The aim here is to find the pressure at which the volume per atom of SnO2 (rutile) reaches 11.53 Å³, within 0.03 Å³. The calculations use PBEsol in VASP 6.6.1. Only the settings 0, 4, 8 and 12 GPa were available for the calculations.

Starting with 4 GPa, we get 11.97 Å³. The value so far is too high. Since pressure lowers the volume per atom, the next setting should lie on the side that corrects this, so we try 12 GPa, which gives 11.55 Å³. With this result inside the tolerance, we can stop the search.